This search finds the share of Cu replaced by Ag for which Cu2HgSnTe4 (Fmm2) reaches a density of 6.74 g/cm³, with a tolerance of 0.01 g/cm³. Runs use PBEsol in GPAW 26.7.0. Only the following settings are available for runs: 0, 25, 50, 75 and 100 %.

Run 1 is at 75 %: 6.66 g/cm³.

The result falls short of the target. A second run at 50 %, to find the direction, gives 6.69 g/cm³.

The last two runs, joined by a straight line, meet the target at roughly 8 %. The next run is at 0 %: 6.74 g/cm³.

This is close enough to 6.74 g/cm³. The search is complete.